### Searching crystals of two elements for a target c-axis product of resistivity and mean free path

Which of these 10 crystals of two elements comes to a c-axis product of resistivity and mean free path of 26.83 ×10⁻¹⁶ Ω m², within 4.00 ×10⁻¹⁶ Ω m²? Each is calculated in turn with rev-vdW-DF2 using VASP.

The candidates and their Fermi velocities, as found in earlier calculations, are these:

<table>
<tr><th>candidate</th><th>structure</th><th>mean Fermi velocity (×10⁵ m/s)</th></tr>
<tr><td>HfTe2</td><td>CdI2 type</td><td>4.637</td></tr>
<tr><td>IrRu2</td><td>CdI2 type</td><td>5.903</td></tr>
<tr><td>CoTe2</td><td>CdI2 type</td><td>5.777</td></tr>
<tr><td>PtRu2</td><td>CdI2 type</td><td>5.125</td></tr>
<tr><td>VS2</td><td>R-3m</td><td>3.081</td></tr>
<tr><td>TaS2</td><td>R-3m</td><td>5.232</td></tr>
<tr><td>IrTe2</td><td>CdI2 type</td><td>5.708</td></tr>
<tr><td>RhTe2</td><td>CdI2 type</td><td>6.273</td></tr>
<tr><td>PdS2</td><td>CdI2 type</td><td>4.390</td></tr>
<tr><td>NbS2</td><td>R-3m</td><td>4.374</td></tr>
</table>

Among crystals of two elements, a higher Fermi velocity has mostly gone with a smaller c-axis product of resistivity and mean free path in earlier results, and the search uses this. We begin with VS2. Its c-axis product of resistivity and mean free path comes out as 35.74 ×10⁻¹⁶ Ω m². To lower the result, we choose NbS2, whose Fermi velocity of 4.374 ×10⁵ m/s is higher. The calculation gives 60.72 ×10⁻¹⁶ Ω m². Against the rule of thumb, NbS2 lies further from the target. Other factors than the Fermi velocity play a part, and we go on. To lower the result, we choose TaS2, whose Fermi velocity of 5.232 ×10⁵ m/s is higher. The calculation gives 110.04 ×10⁻¹⁶ Ω m². For TaS2 the value went the wrong way, although the rule of thumb suggested otherwise. The Fermi velocity alone does not decide the outcome. Since the value exceeds the target, IrRu2 follows, with a higher Fermi velocity of 5.903 ×10⁵ m/s. It yields 5.97 ×10⁻¹⁶ Ω m². A straight line through the last two results puts the target at a Fermi velocity of about 5.769 ×10⁵ m/s. Of the remaining candidates, CoTe2 comes nearest, with 5.777 ×10⁵ m/s, and it gives 27.07 ×10⁻¹⁶ Ω m². With a value this close to the target of 26.83 ×10⁻¹⁶ Ω m², this crystal is the answer, found after five runs.